A maximum zone-centre phonon frequency without LO shift of 221.2 cm⁻¹, with a tolerance of 20.0 cm⁻¹, is to be found among 11 crystals that contain bromine. Each candidate is calculated separately with SevenNet-0 in SevenNet. The following table lists the previously calculated volume per atom of each candidate.

| candidate | structure | volume per atom (Å³) |
|---|---|---|
| CsRb3H2Br2 | I4/mmm | 41.6 |
| Cs6IBrO2 | P4/mmm | 40.7 |
| CsRb3I2Br2 | I4/mmm | 50.3 |
| K3LaBr6 | Fm-3m | 44.3 |
| Cd2Ge2Br3N3 | R3 | 19.0 |
| Ag6BrClO2 | P4/mmm | 18.1 |
| Na2PBrO8 | P3 | 26.4 |
| Rb2BaSrBr6 | P2_1/c | 42.3 |
| RbCdBr3 | cubic perovskite | 34.7 |
| Cs4HBr2F | Cmmm | 40.1 |
| Cs2Sr2BrCl5 | I4/mmm | 38.5 |

Since earlier results for crystals that contain bromine show that a lower maximum zone-centre phonon frequency without LO shift is mostly found together with a larger volume per atom, the candidates were chosen accordingly.

The first candidate is Ag6BrClO2, for which a maximum zone-centre phonon frequency without LO shift of 361.9 cm⁻¹ is obtained.

To bring the result down, Na2PBrO8 was tried, having a larger volume per atom of 26.4 Å³. It gives 985.2 cm⁻¹.

With Na2PBrO8, the value moved away from the target, which the rule of thumb did not predict. Volume per atom therefore does not account for everything, and more candidates are tried. To bring the result down, CsRb3I2Br2 was tried, having a larger volume per atom of 50.3 Å³. It gives 80.4 cm⁻¹.

A straight line through the last two results puts the target at a volume per atom of about 46.6 Å³. Of the remaining candidates, K3LaBr6 comes nearest (44.3 Å³), and it gives 166.3 cm⁻¹.

The linear estimate based on the last two points gives a volume per atom of about 40.5 Å³. Among the candidates not yet calculated, Cs6IBrO2 is closest at 40.7 Å³. It gives 223.9 cm⁻¹.

This crystal meets the tolerance and is the one that was looked for.